Sought is the pressure at which Zr (hcp) has an entropy at 298 K of 38.25 J/(K·mol of atoms) (within 0.05 J/(K·mol of atoms)). Calculations with PET-OMAD-S in UPET are used for this. The runs are restricted to 0, 1.5, 3 and 4.5 GPa.

The search is started at 3 GPa, where 38.59 J/(K·mol of atoms) results. The result is too high, and the direction cannot be told from a single run. At 4.5 GPa, 38.23 J/(K·mol of atoms) is then found. The target of 38.25 J/(K·mol of atoms) is reached within the tolerance. No further settings were tried.